We look for the biaxial strain in its plane that gives BiSbTe3 (single layer) an electron affinity of 4.33 eV, within 0.02 eV, using PBEsol+D3(BJ) calculations in GPAW 26.7.0. The available runs cover -1, -0.5, 0, +0.5 and +1 % and nothing in between.

Starting from 0 %, the calculation gives 4.16 eV. This falls short of the target, but with only one result the direction is unclear. A second run at -1 % gives 3.98 eV. A linear estimate from the last two results points to about +0.94 %. We run the nearest available setting, +1 %, and get 4.33 eV. The value meets the target of 4.33 eV within the tolerance. The search is complete after three runs.